Among 8 films that contain oxygen, one is sought whose ionisation energy is 7.2 eV within 0.1 eV. Calculations with LDA in SIESTA 5.4.2 are run on one candidate after another. The structures come from an earlier relaxation with PBEsol. For reference, the table below gives the band gap of the candidates, taken from earlier calculations.

| candidate | crystal structure | film | band gap (eV) |
|---|---|---|---|
| MgGaInO4(11-20) | R3m | 8.4 Å | 1.755 |
| LiTaO3(11-20) | R3c | 7.7 Å | 2.950 |
| SiGeO4(010) | P2_1/c | 4.3 Å | 3.043 |
| ZrO2(010) | Pca2_1 | 15.2 Å | 3.300 |
| HfZn2SnO6(010) | P2_1/c | 5.4 Å | 1.694 |
| MgZn3O4(010) | Cm | 8.1 Å | 1.867 |
| ZrHfO4(010) | P2_1/c | 9.7 Å | 3.931 |
| ZrTiO4(001) | C2/m | 14.4 Å | 2.516 |

Among films that contain oxygen, a larger band gap has mostly gone with a higher ionisation energy in earlier results. That guides the choice here.

Candidate one is ZrHfO4(010), which gives 7.8 eV.

The last result sits above the target. Next comes ZrO2(010), with its smaller band gap of 3.300 eV, and it gives 7.2 eV.

This is the crystal we were looking for, so the search stops here.